At which share of Sc replaced by Al does the volume per atom of YSc5N6 (P2/m) equal 10.957 Å³, within 0.100 Å³? r2SCAN calculations in VASP are used to answer this. Runs are available at 0, 40, 60, 80 and 100 % and at no intermediate or further settings.

The first run, at 40 %, gives 11.640 Å³. Too high a value was obtained. With only one run the direction is unknown, so a second one is done at 80 %. It gives 10.595 Å³. Drawing a straight line through the last two points puts the target near 66 %. The run at 60 %, the nearest available setting, gives 10.971 Å³. This is sufficiently close to the target of 10.957 Å³, so the search ends after three runs.